For 12 crystals of space group P3m1, the Debye temperature is calculated successively with PET-OMAD-S in UPET until one is found with a value of 343.0 K, within 10.0 K.

The mean nearest-neighbour distances of the candidates are known from previous calculations and are given below.

```
candidate   mean nearest-neighbour distance (Å)
Al2InSb2As                               2.6241
InAg3Au3Sn                               2.9064
Zn2CdSe3                                 2.4679
Al2SbP                                   2.4513
Si3Ge                                    2.3660
Ta2Nb2CN                                 2.1673
TiTaNb2C2                                2.1576
Sc2AlGaN4                                1.9619
Al2GaBiAs2                               2.5027
ZrW2MoN4                                 2.1686
Al2BAs3                                  2.2654
Al2InP2N                                 2.1665
```

For crystals of space group P3m1, the Debye temperature has been found in most cases to decrease as the mean nearest-neighbour distance increases, which informs the selection of the next candidate.

The search begins with Al2GaBiAs2, for which the calculation gives 252.6 K.

The value lies below the target. The next candidate is therefore Si3Ge, with a smaller mean nearest-neighbour distance of 2.3660 Å, and its calculation yields 469.2 K.

A linear estimate based on the last two calculations gives a mean nearest-neighbour distance of approximately 2.4456 Å. The search continues with Al2SbP, whose mean nearest-neighbour distance of 2.4513 Å is the nearest available, and obtains 336.9 K.

With this value the search is complete, as this crystal meets the requirement.